### Searching crystals that contain germanium for a wanted density

Among 12 crystals that contain germanium, we look for a density of 7.234 g/cm³. Anything within 0.200 g/cm³ will do. The density comes from SevenNet-l3i5 calculations in SevenNet 0.13.0, done for one candidate after another. We already know the mean atomic mass for every candidate. Here it is:

| candidate | structure | mean atomic mass (u) |
|---|---|---|
| W2SiGeO8 | Cmm2 | 49.70 |
| Fe3Rh3Si2Ge | P-6 | 67.23 |
| NiIrGe | P6_3/mmc | 107.85 |
| Mg2GeSnO6 | Pm | 33.59 |
| Ti2CdGeO6 | R3 | 37.68 |
| SiGe3Pb2 | P3m1 | 110.06 |
| LaIrGe | I4_1md | 134.59 |
| Si3GeO8 | P312 | 23.74 |
| TaNb3In2Ge4Sb2 | I4mm | 101.95 |
| Co3NiSi3Ge | R3 | 49.05 |
| SiGeO4 | P2_1/c | 27.45 |
| Ge2Sn | P3m1 | 87.99 |

Among crystals that contain germanium, a higher mean atomic mass mostly goes with a higher density. This guides our choice. We start with W2SiGeO8. The result is 7.806 g/cm³. Too high, so the next pick has a lower mean atomic mass. That is Ti2CdGeO6, at 37.68 u, and it comes out at 4.868 g/cm³. A linear estimate gives a mean atomic mass of about 47.36 u. We choose Co3NiSi3Ge, whose mean atomic mass of 49.05 u is the closest remaining. The calculation gives 7.152 g/cm³. That is our crystal. In total we made three runs.